I searched 11 crystals that contain iron for a maximum zone-centre phonon frequency without LO shift of 635.3 cm⁻¹, allowing 20.0 cm⁻¹ either way, calculating one candidate at a time with MACE-MPA-0 in MACE.

Each candidate's mean nearest-neighbour distance is known from earlier calculations and is given in the following table.

```json
[
  {"candidate": "Fe2Co2Au3Pt", "structure": "P4mm", "mean nearest-neighbour distance (Å)": 2.59},
  {"candidate": "LaFePtSn2", "structure": "I-4m2", "mean nearest-neighbour distance (Å)": 2.80},
  {"candidate": "Fe2SbAsS2", "structure": "P-1", "mean nearest-neighbour distance (Å)": 2.28},
  {"candidate": "FeNiGe2O6", "structure": "R-3", "mean nearest-neighbour distance (Å)": 1.93},
  {"candidate": "V3FeSi4", "structure": "R3", "mean nearest-neighbour distance (Å)": 2.39},
  {"candidate": "MnFe2Pt9", "structure": "P4/mmm", "mean nearest-neighbour distance (Å)": 2.76},
  {"candidate": "BaFeCoAs2", "structure": "I-4m2", "mean nearest-neighbour distance (Å)": 2.54},
  {"candidate": "Fe2CuAuSb2", "structure": "P-4m2", "mean nearest-neighbour distance (Å)": 2.69},
  {"candidate": "Sc2Al4FeGe2", "structure": "I4/mmm", "mean nearest-neighbour distance (Å)": 2.57},
  {"candidate": "LaTi2FeO6", "structure": "I-42m", "mean nearest-neighbour distance (Å)": 2.07},
  {"candidate": "Mn3FeGe4", "structure": "R3", "mean nearest-neighbour distance (Å)": 2.40}
]
```

The choice of candidates follows earlier results for crystals that contain iron: there, those whose mean nearest-neighbour distance is larger mostly have a maximum zone-centre phonon frequency without LO shift that is lower. The first candidate was Mn3FeGe4. Its maximum zone-centre phonon frequency without LO shift came out as 249.3 cm⁻¹. Too low. I picked LaTi2FeO6 next, with a smaller mean nearest-neighbour distance of 2.07 Å, and obtained 635.4 cm⁻¹. The value is close enough to 635.3 cm⁻¹, so this crystal is the one I wanted, found after two runs.